We look for the thickness of a film with (110) faces that gives Ag (fcc) a mean nearest-neighbour distance of 2.7691 Å, to within 0.0020 Å, using LDA in Quantum ESPRESSO 7.5. The only settings we can calculate are 4.2, 5.7, 7.1 and 8.5 Å.

At 7.1 Å the calculation returns 2.7635 Å. The result lies below the target. To find out which way to go, we run at 8.5 Å and get 2.7683 Å. The value is close enough to 2.7691 Å, so the search closes after two runs.